**The volume per atom of CoAsO3 (R3c) as a function of biaxial strain in the (0001) plane**

This section locates, by PBEsol calculations in Quantum ESPRESSO 7.5, the biaxial strain in the (0001) plane for which the volume per atom of CoAsO3 (R3c) equals 10.52 Å³ within 0.03 Å³. Calculations are available only at 0, +1, +2 and +3 %.

Starting at 0 %, we obtain 10.36 Å³.

The value so far is too low. Since stretching a crystal usually gives it more volume, the next run used +2 %, which gave 10.60 Å³.

From the last two runs, a linear estimate puts the target at about +1.3 %. The closest available setting is +1 %, which gives 10.47 Å³.

Between +1 % and +2 %, two adjacent settings, the result passes through 10.52 Å³ without either run falling within the tolerance. The search thus ends without a match. The nearest result, 10.47 Å³, belongs to +1 %, and interpolation places the target at about +1.4 %.